### Finding the volume per atom that gives RuSe (zinc blende) a target pressure

At which volume per atom does the pressure of RuSe (zinc blende) reach -12.2 GPa, within 0.2 GPa? Calculations with PBE in the unnamed plane-wave code answer this. Calculations are available only at the following settings: 19.696, 20.009, 20.426, 20.752, 20.843, 22.302, 24.068 and 24.548 Å³.

Starting at 20.009 Å³, the run gives 5.3 GPa. The value so far is too high. Since a smaller volume means a higher pressure, the next run moves to 20.752 Å³, which gives 0.5 GPa. Drawing a straight line through the last two results puts the target near 22.718 Å³. At the nearest setting, 22.302 Å³, the result is -6.7 GPa. From the last two runs, a linear estimate gives about 23.486 Å³. The closest available setting, 24.068 Å³, yields -11.8 GPa. The direction was right, the step too small. A run at 24.548 Å³, further on, gives -12.7 GPa. Neither 24.068 Å³ nor 24.548 Å³ gives a result within the tolerance, although the target of -12.2 GPa falls between them and no setting lies in between. Of the two, 24.068 Å³ comes closer, with -11.8 GPa. A straight line through both results meets the target at roughly 24.281 Å³.